This example shows how to search for the pressure that brings the lattice parameter a of Ni2CuSn (Amm2) to 4.253 Å, within 0.002 Å. Each run is a CHGNet 0.3.0 calculation in the chgnet package. You cannot pick any setting you like, though. A run can be carried out at 0, 1.5, 3, 4.5 and 6 GPa only.

At 3 GPa, the first run comes out at 4.245 Å. At the moment the value is too low. It helps to recall that pressure usually shortens the lattice parameters. Following this, we choose 1.5 GPa, and the result is 4.257 Å. The search stops here without a setting that works. For 1.5 GPa and 3 GPa, which sit side by side among the available settings, the results lie either side of 4.253 Å but both fall outside the tolerance. The better of the two is 1.5 GPa, at 4.257 Å. A straight line between them crosses the target at about 2.0 GPa.